Selecting from crystals of space group Cc by Young's modulus

Here the question is which of 14 crystals of space group Cc reaches a Young's modulus of 112 GPa, within 6 GPa. The candidates are calculated with MACE-MPA-0 in MACE, one at a time. The following table shows the mean nearest-neighbour distance of the candidates, as found in earlier calculations.

```
candidate  mean nearest-neighbour distance (Å)
AsPO5                                     1.59
Si2PbN4                                   1.80
YMg2PO6                                   1.83
ThPbI2Br4                                 2.93
YNbCd2O6                                  2.07
TiGeN2O                                   1.82
AlP3O9                                    1.55
VMnPN                                     2.00
SiGeCSO                                   1.82
GaSbSe3                                   2.48
Mg2SiSnO6                                 1.84
ZrTiN2O                                   1.97
YMg2NbO6                                  1.99
In2PbO4                                   2.10
```

Earlier results for crystals of space group Cc show that those with a larger mean nearest-neighbour distance mostly have a lower Young's modulus, and this guides the choice of candidates. For the first candidate, YNbCd2O6, the Young's modulus is 33 GPa. That is too low, so the next candidate should have a smaller mean nearest-neighbour distance: AlP3O9, at 1.55 Å. It gives 139 GPa. A linear estimate from the two most recent results suggests a mean nearest-neighbour distance of roughly 1.68 Å. The closest candidate left is AsPO5, at 1.59 Å, which yields 43 GPa. After three runs, it is worth taking stock. The rule behind the search, together with the values computed so far, places the wanted mean nearest-neighbour distance between 1.55 Å and 1.59 Å. None of the candidates left to try has a value in that interval, so the search stops at this point. Of the crystals computed, AlP3O9 came closest, at 139 GPa.